Finding a match in ionisation energy among films that contain phosphorus

I wanted one of 11 films that contain phosphorus with an ionisation energy of 5.43 eV, within 0.03 eV. The candidates were calculated one by one with PBEsol in Quantum ESPRESSO. The table below lists the band gap of each candidate, as known from earlier calculations.

| candidate | crystal structure | film | band gap (eV) |
|---|---|---|---|
| Na3PN2O6(010) | Imm2 | 10.5 Å | 2.38 |
| Al2Ga2InP5(11-20) | R3m | 7.8 Å | 1.25 |
| GaIn3P4(010) | Cm | 4.1 Å | 1.93 |
| Al2SbP(110) | – | 9 Å, P at the surface | 0.71 |
| GaIn2As2P(11-20) | P3m1 | 6.2 Å | 0.37 |
| AlIn2Sb2P(010) | Cm | 6.6 Å | 0.28 |
| Ga3AsP2(110) | Cmc2_1 | 3.8 Å | 2.04 |
| AlGa3InP5(11-20) | R3m | 7.8 Å | 1.20 |
| ZnPbPF(100) | P4/nmm | 7.9 Å | 1.18 |
| CdGeP2(11-20) | R3m | 8.0 Å | 0.43 |
| Al2GaAs2P(100) | Imm2 | 9.9 Å | 0.71 |

What helps here is that, in earlier results for films that contain phosphorus, a larger band gap has mostly come with a higher ionisation energy. So the band gap can guide which one to check.

The first candidate is Ga3AsP2(110), and its ionisation energy comes out at 5.70 eV.

That's too high, so next is a crystal with a smaller band gap: Al2Ga2InP5(11-20), at 1.25 eV. It gives 5.52 eV.

Since the result is above the target, I picked a crystal with a smaller band gap, ZnPbPF(100) with 1.18 eV, and got 4.70 eV.

Since the result is below the target, I picked a crystal with a larger band gap, AlGa3InP5(11-20) with 1.20 eV, and got 5.42 eV.

It's within the tolerance, so this is the one. Total: four runs.